Problem: which of 13 crystals of space group P6_3/mmc has a density of 6.60 g/cm³, within 0.30 g/cm³? The density is calculated with PBE in the unnamed plane-wave code, one candidate at a time. The table below gives the known mean atomic mass of each candidate.

```
candidate  mean atomic mass (u)
SnC2                       47.6
Hf5H2                     127.8
Rb                         85.5
Pb                        207.2
RuS2                       55.1
CaB3                       18.1
TiH3                       12.7
CaBeSe                     42.7
Si4Ge                      37.0
Nb2W                      123.2
CoSn                       88.8
Ru3C                       78.8
PtMo3Ge                   111.1
```

Among crystals of space group P6_3/mmc, a higher mean atomic mass has mostly gone with a higher density in earlier results. The search uses this as a guide.

Rb is calculated first and gives 1.55 g/cm³.

Too low, so a higher mean atomic mass is chosen: Hf5H2, at 127.8 u. Result: 12.50 g/cm³.

Linear estimate: mean atomic mass about 105.0 u. Nearest remaining candidate: PtMo3Ge, 111.1 u. Result: 10.91 g/cm³.

To lower the result, CoSn is taken next, with a lower mean atomic mass of 88.8 u. It gives 7.01 g/cm³.

The search ends without a match. From the results so far and the rule that guided the search, the wanted crystal should have a mean atomic mass between 85.5 u and 88.8 u, but none of the untried candidates falls in that interval. The closest result was that of CoSn, at 7.01 g/cm³.